Which of 12 crystals of space group R-3m has a density of 4.67 g/cm³, within 0.10 g/cm³? To answer this, the density was calculated for one candidate at a time with rev-vdW-DF2 in Quantum ESPRESSO.

Below, the candidates are listed together with their mean atomic mass, which is known beforehand.

| candidate | mean atomic mass (u) |
|---|---|
| SnPbI4 | 138.9 |
| SnP | 74.8 |
| GePbI2Cl2 | 100.8 |
| SnS2 | 60.9 |
| HfCdCl6 | 63.0 |
| InPbS | 118.0 |
| P2Te2Se | 79.2 |
| Sb2Te3 | 125.3 |
| CdSnF4 | 51.2 |
| GePb | 139.9 |
| Ge | 72.6 |
| As2Te2Se | 96.8 |

In earlier results for crystals of space group R-3m, a higher mean atomic mass usually came with a higher density. Candidates were selected with this in mind.

Calculation starts with P2Te2Se, which gives 5.39 g/cm³.

The value lies above the target. The search therefore moves to HfCdCl6, whose mean atomic mass of 63.0 u is lower, and obtains 2.96 g/cm³.

From a straight line through the two most recent results, the target corresponds to a mean atomic mass of roughly 74.4 u. The nearest remaining candidate, SnP (74.8 u), gives 4.61 g/cm³.

This crystal is therefore the one sought, and the search ends here.